The aim is to find the biaxial strain in the (001) plane that brings the density of Cu3AsS4 (Pmn2_1) to 4.554 g/cm³, within 0.010 g/cm³. Each run is a PET-MAD-S 1.6 calculation in UPET 0.3.1. For reference, the available settings are -1.5, -0.75, 0, +0.75 and +1.5 %, and no others.

At 0 %, the first calculation yields 4.506 g/cm³.
The current value is too low. From physics, stretching a crystal usually lowers its density, so the search steps to −1.5 %. This gives 4.606 g/cm³.
From the last two runs, a linear estimate gives roughly −0.72 %. The next run is at −0.75 %, the nearest available setting, with a result of 4.556 g/cm³.
With this, the target of 4.554 g/cm³ is reached within the tolerance, and no further runs are needed.